Minimum direct gap across films with (11-20) faces that contain chlorine: searching for a target value

Out of 17 films with (11-20) faces that contain chlorine, the goal is one with a minimum direct gap of 2.676 eV, within 0.200 eV. Candidates are calculated one after another with PBEsol in VASP.

Earlier calculations give the following mean nearest-neighbour distances for the candidates:

| candidate | crystal structure | film | mean nearest-neighbour distance (Å) |
|---|---|---|---|
| LiAgCl2(11-20) | R3m | 4.0 Å | 2.3611 |
| Ag2BrCl(11-20) | R-3m | 3.9 Å | 2.5132 |
| LiAg2BrCl2(11-20) | P3m1 | 3.8 Å | 2.3927 |
| Ca2SbCl(11-20) | P3m1 | 9.2 Å | 2.8139 |
| CsClO3(11-20) | R3m | 9.5 Å | 1.8267 |
| Mg2PCl(11-20) | P-6m2 | 13.4 Å | 2.5396 |
| Ba2PCl(11-20) | R-3m | 4.6 Å | 2.9458 |
| Cd2PCl(11-20) | P3m1 | 8.6 Å | 2.4898 |
| Ba2TlPCl2(11-20) | P-6m2 | 6.7 Å | 2.9591 |
| Na4TlBrCl4(11-20) | R-3m | 4.1 Å | 2.6791 |
| RbBa2PCl2(11-20) | P-6m2 | 6.7 Å | 3.0593 |
| Cd2AsCl(11-20) | P3m1 | 8.8 Å | 2.5537 |
| Li3AgPCl(11-20) | R3m | 14.2 Å | 2.3966 |
| K2BrCl(11-20) | R-3m | 4.5 Å | 2.9966 |
| Li2BrCl(11-20) | – | 8 Å, Cl at the surface | 2.3359 |
| Mg2AsCl(11-20) | R3m | 10.9 Å | 2.5679 |
| MgCdAsCl(11-20) | P3m1 | 4.4 Å | 2.4669 |

For films with (11-20) faces that contain chlorine, previous results suggest that the mean nearest-neighbour distance and the minimum direct gap tend to move in opposite directions. So a candidate with a larger mean nearest-neighbour distance is likely to have a smaller minimum direct gap.

For Mg2PCl(11-20), the first one tried, the minimum direct gap is 1.475 eV. We are below the target, so I chose Li2BrCl(11-20), which has a smaller mean nearest-neighbour distance (2.3359 Å). The calculation gives 5.301 eV. A linear estimate from the last two results suggests a mean nearest-neighbour distance of about 2.4757 Å. Among those left, MgCdAsCl(11-20) is closest with 2.4669 Å. Its result is 1.494 eV. Drawing a straight line through the last two points, the target sits near a mean nearest-neighbour distance of 2.4262 Å. The closest remaining crystal is Li3AgPCl(11-20), at 2.3966 Å, which gives 1.560 eV. The result is below the target, so I moved to a crystal with a smaller mean nearest-neighbour distance, namely LiAgCl2(11-20) (2.3611 Å). That gives 3.365 eV. That is too high, so the next candidate should have a larger mean nearest-neighbour distance: LiAg2BrCl2(11-20), with 2.3927 Å. It gives 2.603 eV. So this crystal is the one, found after six runs.